Calculations with PBEsol in VASP 6.6.1 were run for La2Zn3Pd4Ge3 (P6/mmm) to find the share of Pd replaced by Ni giving a density of 8.609 g/cm³, within 0.030 g/cm³. Runs could be carried out only at 0, 25, 50, 75 and 100 %.

The first run, at 50 %, gave 8.285 g/cm³.

This came out too low, but one run alone did not show the direction, so a second run followed at 75 %, giving 8.154 g/cm³.

Since the last step had moved away from the target, the next run was at 25 %, on the opposite side. The result was 8.451 g/cm³.

Since the last step had not gone far enough, the next run was at 0 %. The result was 8.602 g/cm³.

With this result inside the tolerance, the search was complete after four runs.